**A search among crystals of space group P-4m2 for a given elastic constant C11**

This search covers 9 crystals of space group P-4m2. We seek an elastic constant C11 of 78.6 GPa within 3.0 GPa. Each candidate is calculated in turn with PBEsol in VASP.

The mean nearest-neighbour distance of the candidates, from earlier calculations, is listed below.

```
candidate	mean nearest-neighbour distance (Å)
AlAgTe2	2.672
In3AuSb2Te2	2.775
Al3AsP2	2.389
Ga3InN4	1.979
CaCdO2	2.213
KMgScN2	2.295
AlInP2	2.420
Al2Ga2Sb3P	2.566
Al3CuAs2S2	2.351
```

For crystals of space group P-4m2, mean nearest-neighbour distance and elastic constant C11 mostly move in opposite directions in earlier results. A larger mean nearest-neighbour distance therefore suggests a lower elastic constant C11.

First, Al3CuAs2S2: the elastic constant C11 is 143.9 GPa.

Too high, so a crystal with a larger mean nearest-neighbour distance is tried: Al2Ga2Sb3P, at 2.566 Å, which gives 107.0 GPa.

A straight line gives about 2.731 Å for the mean nearest-neighbour distance. Among the remaining crystals, In3AuSb2Te2 (2.775 Å) is nearest. The result is 73.3 GPa.

The last two results suggest, by a linear estimate, a mean nearest-neighbour distance of about 2.742 Å. AlAgTe2 is closest among those left, at 2.672 Å. It yields 77.4 GPa.

This crystal is the one sought, and the search stops.